**Setting the mean nearest-neighbour distance of Ga5InN6 (Cm) through the share of Ga replaced by Al**

At what share of Ga replaced by Al does the mean nearest-neighbour distance of Ga5InN6 (Cm) come to 1.915 Å, within 0.003 Å? The runs below, done with MACE-MPA-0 in MACE, answer this. Keep in mind that we can run it at 0, 40, 60, 80 and 100 %, and at no other setting.

The first run, at 40 %, gave 1.942 Å. This is above the target, but a single run doesn't show which way to move. A second run at 80 % gave 1.923 Å. A straight line through the last two runs reaches the target at about 97 %. The nearest setting available is 100 %, which gave 1.916 Å. That meets the target within the tolerance, so there was no need to go further. In all, the search used three runs.